**Finding the thickness of a film with (110) faces that gives ZnO (zinc blende) the wanted band gap**

Question for this entry: at which thickness of a film with (110) faces does the band gap of ZnO (zinc blende) come to 2.808 eV (within 0.020 eV)? I answer it with HSE06@PBE runs in GPAW 26.7.0. All geometries come from an earlier relaxation with PBEsol. The settings open to me are 4.8, 6.5, 8.1 and 9.7 Å, and nothing else.

Starting at 4.8 Å, I get 3.181 eV. My starting point was already at the end of the range, and the result there was too high. That leaves only one direction to go, so the next run was 8.1 Å, which gave 2.895 eV. Still short of the target after a step the right way. I tried 9.7 Å, further on: 2.796 eV. Good enough: the result is within tolerance, and I made three runs in total.